For MnCoGe2 (P6/mmm), the share of Co replaced by Ir is sought at which the density of states near the Fermi level comes to 0.68 states/eV per atom, within 0.01 states/eV per atom. Each run is a calculation with LDA in SIESTA. The geometries were not optimised in this step, having previously been relaxed with PBEsol. The set of settings at which calculations were possible is limited to 0, 33.3, 66.7 and 100 %.

At 66.7 %, the initial run yields 0.63 states/eV per atom.

As the value is too low and the direction of change is not yet known, a further calculation is performed at 100 %. It gives 0.54 states/eV per atom.

On a linear estimate from the last two points, the target should be reached at roughly 48 %. At 33.3 %, the nearest setting available, the calculation gives 0.68 states/eV per atom.

The target is thus reached within the tolerance, and the search ends here.

The complete sequence of runs is given in the table that follows, beginning with the earliest.

```
share replaced (%)	DOS within 0.4 eV of the Fermi level (states/eV per atom)
66.7	0.63
100	0.54
33.3	0.68
```